# Searching films with (11-20) faces for a given electron affinity

I have 13 films with (11-20) faces to choose from and want one with an electron affinity of 4.67 eV, within 0.10 eV. The electron affinity is calculated with r2SCAN in GPAW, candidate by candidate. The crystal structures used here had already been relaxed with PBE. Earlier calculations give the band gap of each candidate, listed in the table below.

| candidate | crystal structure | film | band gap (eV) |
|---|---|---|---|
| RbKH2(11-20) | R-3m | 8.3 Å | 2.9 |
| CdSiAs2(11-20) | – | 8 Å, As at the surface | 0.5 |
| GaInAsP(11-20) | R3m | 6.2 Å | 0.7 |
| LiGaAsI(11-20) | R3m | 6.2 Å | 1.1 |
| AlGaAsN(11-20) | P3m1 | 3.6 Å | 2.6 |
| GaAlN2(11-20) | P3m1 | 9.5 Å | 2.7 |
| GaAlAs2(11-20) | R3m | 8.1 Å | 1.4 |
| Li2ICl(11-20) | R-3m | 10.0 Å | 4.2 |
| SiGe3(11-20) | P3m1 | 10.0 Å, H-capped | 1.4 |
| GaAlP2(11-20) | P3m1 | 7.8 Å | 2.1 |
| LiCuCl2(11-20) | P3m1 | 7.8 Å | 2.8 |
| Zn2SeS(11-20) | P3m1 | 5.9 Å | 2.9 |
| GeTe(11-20) | – | 13 Å, Ge at the surface | 0.8 |

Earlier results on films with (11-20) faces link a larger band gap to a smaller electron affinity in most cases, and I rely on that when picking candidates. I start with GaAlN2(11-20), whose electron affinity comes out as 3.33 eV. That is too low, so I turn to a crystal with a smaller band gap: SiGe3(11-20), whose band gap is 1.4 eV. It gives 3.35 eV. The value falls short of the target, so I move to GaInAsP(11-20), whose band gap of 0.7 eV is smaller. The calculation gives 4.64 eV. So this is the crystal the search was after, and I stop here.